Using PBEsol in VASP, we calculate the transverse speed of sound of one candidate after another from 8 crystals of four elements until one comes within 0.08 km/s of 1.94 km/s. The table below lists the mean nearest-neighbour distance of each candidate, taken from earlier calculations.

```
candidate	structure	mean nearest-neighbour distance (Å)
ZnIn4CdO8	F-43m	2.13
AlGa2In2As5	I-4m2	2.51
YScAl2N4	P2/m	2.14
Cs2Ge2Br3Cl3	Cm	2.75
Y2Tl2TeS3	Cm	2.87
Y6AlGaC2	Fm-3m	2.61
Li6BrClO2	P4/mmm	2.10
YGa2InN4	P2/m	2.16
```

Among crystals of four elements, a larger mean nearest-neighbour distance has mostly gone together with a lower transverse speed of sound in earlier results, and this is used to choose among the candidates. Starting with YGa2InN4, we obtain a transverse speed of sound of 2.75 km/s. As the result lies above the target, the next choice is AlGa2In2As5, with a larger mean nearest-neighbour distance of 2.51 Å. It gives 2.58 km/s. Since the value exceeds the target, the next candidate should have a larger mean nearest-neighbour distance. This is Y6AlGaC2, at 2.61 Å, which yields 3.70 km/s. With Y6AlGaC2 the value moved in the wrong direction, which shows that mean nearest-neighbour distance does not decide everything. The search continues. As the result lies above the target, the next choice is Y2Tl2TeS3, with a larger mean nearest-neighbour distance of 2.87 Å. It gives 1.99 km/s. This crystal is therefore the one we were looking for, and no further candidates need checking.